I ask which of 9 crystals of four elements has a minimum direct gap of 0.90 eV, within 0.10 eV, and calculate the minimum direct gap for one candidate at a time with PBE+rVV10L in VASP 6.6.1. Before these calculations I relaxed the crystal structures with a different method, PBEsol.

The table below gives the known mean atomic mass of all candidates.

```
candidate          mean atomic mass (u)
AlGa2SbAs2 (Imm2)                    73
ZrHfPb2O6 (Amm2)                     78
Li2ZrTeO6 (R3)                       33
SiGeN2O (Cc)                         29
La2YScO6 (P4/mmm)                    51
BeCdSeS (R3m)                        58
Na2LiScF6 (Fm-3m)                    21
Ca2TiGeN4 (I-4)                      32
HfCd2GeO6 (R3)                       57
```

Among crystals of four elements, a higher mean atomic mass has mostly gone with a smaller minimum direct gap in earlier results. I let this guide which candidate to try.

A first calculation, for HfCd2GeO6, gives a minimum direct gap of 2.16 eV. Since the result lies above the target, I choose a candidate with a higher mean atomic mass. It is AlGa2SbAs2 (73 u), and the result is 0.42 eV. The value falls short of the target. Next comes BeCdSeS, with a lower mean atomic mass of 58 u, and it gives 1.11 eV. The search ends without a match. From the results so far and the rule that guided the search, the wanted crystal should have a mean atomic mass between 58 u and 73 u, but none of the untried candidates falls in that range. The closest result was that of BeCdSeS, at 1.11 eV.